**A target mean nearest-neighbour distance among crystals of space group P-1**

Which of 11 crystals of space group P-1 has a mean nearest-neighbour distance of 2.49 Å, within 0.03 Å? We calculate the mean nearest-neighbour distance for one candidate at a time with PBE in VASP. The mean atomic mass needs no new calculation. Its values for all candidates are:

\begin{tabular}{lr}
\hline
candidate & mean atomic mass (u) \\
\hline
ZrHfCoP & 89.91 \\
V4AgBiO12 & 39.59 \\
LiMnO2 & 23.47 \\
Nb4AgBiO12 & 48.91 \\
Al2SiO5 & 20.26 \\
Ta4AgBiO12 & 68.48 \\
LaYN2 & 63.96 \\
NaLiSc4Au2O8 & 45.73 \\
Sc8AlInN10 & 32.08 \\
Nb2RuWO8 & 49.89 \\
Mg2Al2O5 & 20.29 \\
\hline
\end{tabular}

Within crystals of space group P-1, earlier results show that the mean nearest-neighbour distance is mostly larger when the mean atomic mass is higher. Candidates are chosen with this in mind. For NaLiSc4Au2O8, the first candidate, the calculation gives 2.03 Å. We need a higher value and therefore a higher mean atomic mass. The next candidate, Ta4AgBiO12 (68.48 u), yields 1.91 Å. Ta4AgBiO12 went the wrong way relative to the target. The mean atomic mass does not tell the whole story, so the search continues. Since the value is below the target, the next choice is ZrHfCoP, whose mean atomic mass is higher at 89.91 u. The result is 2.47 Å. With this result the target of 2.49 Å is met, and the search among the crystals is complete.